Which of 12 crystals of three elements has a density of 1.401 g/cm³, within 0.300 g/cm³? This was determined by calculating the density of one candidate at a time in the unnamed plane-wave code with PBEsol.

The known values of mean atomic mass for all candidates are given in the following table.

```
candidate     structure  mean atomic mass (u)
TaIrGe     half-Heusler                 148.6
BaAlSi            P-6m2                  64.1
ScVSi4             F222                  34.7
La2Pd2Bi         P4/mbm                 139.9
ZrTi4N5            C2/m                  35.3
SiC2N4            Pn-3m                  15.4
WMo3N4               Cm                  66.0
Mn2CrSe3           C2/m                  66.5
FeCu3Se4          P-43m                  70.3
Mn3Fe3Sn2         P-6m2                  71.2
V3CN2              C2/m                  32.1
Al5Sb2As3          Imm2                  60.3
```

Earlier results for crystals of three elements indicate that those with a higher mean atomic mass mostly have a higher density, and the choice was guided by this.

The search begins with Mn3Fe3Sn2. Its density comes out as 8.975 g/cm³.

The value is too high. A candidate with a lower mean atomic mass, SiC2N4 at 15.4 u, was calculated next and yields 1.211 g/cm³.

This is therefore the crystal that was being looked for, with the target of 1.401 g/cm³ met within tolerance.